Biaxial strain in the (001) plane as a means to set the volume per atom of TiW2Si5Ge (I4mm)

This search seeks the biaxial strain in the (001) plane at which the volume per atom of TiW2Si5Ge (I4mm) equals 14.06 Å³ within 0.04 Å³, computed with PET-MAD-S 1.6 in UPET. The accessible settings are restricted to 0, +1, +2 and +3 %.

The first run, at +1 %, gives 13.98 Å³.

The value is too low. Since stretching a crystal usually gives it more volume, the next setting is +3 %, which gives 14.44 Å³.

Between +1 % and +3 % lies the target, and at +2 %, between them, the value is 14.20 Å³.

No available setting reaches the target of 14.06 Å³ within tolerance. The results for the neighbours +1 % and +2 % lie on either side, with +1 % closest at 13.98 Å³. A straight line between them meets the target at about +1.4 %.